The target is an in-plane stress of 2.030 GPa for Si3Ge (R3m), with a tolerance of 0.300 GPa. The setting varied is biaxial strain in the (0001) plane, and each point is calculated with PBEsol in VASP 6.6.1. Calculations are available only at -1.5, -0.75, +0.75 and +1.5 %.

At -1.5 %, the first calculation yields -3.269 GPa.

The search moves to -0.75 %, because the value is too low and more stretching needs more tensile stress. The result there is -1.592 GPa.

The last two runs, joined by a straight line, point to about +0.87 %. At +0.75 %, the nearest setting available, the result is 1.515 GPa.

The change was in the right direction but too small, so the next run is at +1.5 %. It gives 2.945 GPa.

No available setting reaches the target of 2.030 GPa within the tolerance. The target lies between the results at the neighbouring settings +0.75 % and +1.5 %, but neither is close enough. The closest is +0.75 %, with 1.515 GPa. A straight line between the two results reaches 2.030 GPa at about +1.02 %.